Which of 13 crystals of three elements reaches a density of 6.84 g/cm³, within 0.20 g/cm³? To answer this, the density is calculated with MACE-MPA-0 in MACE, one candidate after another.

The search can draw on the mean atomic mass, known for every candidate and set out in the table below.

```
candidate  structure  mean atomic mass (u)
Pb4Te3Se       Pm-3m                   161
B4AsN3         P-43m                    20
BaCd3Te4       Pm-3m                   123
NbRu3O8         Cmmm                    44
GaAlN2         P-6m2                    31
TaCrC2        P4/mmm                    64
Zn5SeS4         Immm                    53
Lu3TaO7         Cmcm                    74
CdPbS2          R-3m                    96
CoPdSi2         P2_1                    55
K2Cd2O3       P2_1/c                    50
ZnCd5O6         C2/m                    60
InAgBr2        P-3m1                    96
```

Earlier results for crystals of three elements show that those with a higher mean atomic mass mostly have a higher density, and this trend guides the choice of candidates.

For the first candidate, K2Cd2O3, the result is 4.32 g/cm³. This falls short of the target, and the search therefore turns to a crystal with a higher mean atomic mass, namely CdPbS2 (96 u). Its result is 6.74 g/cm³. This crystal is therefore the one that was sought, and the search ends here.